This section shows how the share of Ga replaced by In needed for a density of 4.623 g/cm³ in GaAlN2 (Cm) can be found by calculation. We accept a deviation of 0.040 g/cm³ and use PBE in VASP 6.6.1. The available settings are limited to 0, 25, 50, 75 and 100 %, and the answer must be sought among these.

The first run, at 25 %, gives 4.836 g/cm³.

We are above the target, and from one result we cannot yet tell the direction. We therefore calculate at 75 % as well, with the result 5.200 g/cm³.

Since the last step took us further from the target, we try 0 %, on the opposite side. The result is 4.626 g/cm³.

This is within the tolerance of the target, so the search ends here after three runs.

The table below lists all the runs described above, in the order in which they were carried out.

```
share replaced (%)	density (g/cm³)
25	4.836
75	5.200
0	4.626
```